In this example we search among 10 crystals that contain palladium. The goal is a net spin moment per atom of 0.833 μB, within 0.050 μB. We run PBE calculations in VASP, one candidate after another. We already know the volume per atom for every candidate from earlier calculations. Here they are.

```
candidate,structure,volume per atom (Å³)
Ba2Al4CoPd4,Cmce,20.31
Fe7Pd,Im-3m,12.33
VAl12Pd12Pt,R-3,14.78
Co3Ni2Pd5,P3m1,13.36
Fe2Ni3Pd2Pt,Pmm2,13.02
FePd3Pb2Sb2,Cmc2_1,21.09
LaNiPdGe2,P4/nmm,18.73
PdRuSi,P-62m,14.19
Fe2CoNi2Pd2Pt,Pmmm,13.01
VPd4Si,Pmmn,14.69
```

The volume per atom is a good guide here. For crystals that contain palladium, earlier results show that a larger volume per atom mostly means a smaller net spin moment per atom. We choose candidates with this in mind. The first candidate is VAl12Pd12Pt. Its net spin moment per atom comes out as 0.084 μB. This falls short of the target. Next we look for a smaller volume per atom. We take Fe7Pd, whose volume per atom is 12.33 Å³. It yields 2.330 μB. By a straight line through the last two points, the target lies near 13.96 Å³ in volume per atom. PdRuSi (14.19 Å³) is nearest and gives 0.114 μB. A straight line through the last two results puts the target at a volume per atom of about 13.59 Å³. Of the remaining candidates, Co3Ni2Pd5 comes nearest (13.36 Å³), and it gives 0.842 μB. This crystal is the one we wanted. The search ends after four runs.